We searched for the biaxial strain in the (0001) plane that brings the density of Ni4Si3Ge (R3) to 6.79 g/cm³ within 0.01 g/cm³, calculating each setting with PBE in the unnamed plane-wave code. The available runs are restricted to -3.6, -2.4, -1.2 and 0 %, and intermediate settings were not computed.

We started at -2.4 %, which gives 6.93 g/cm³.

So far the result is too high. Because stretching a crystal usually lowers its density, the search continued with 0 % and obtained 6.79 g/cm³. The target, 6.79 g/cm³, is thus reached within the tolerance after two runs, and the search ends.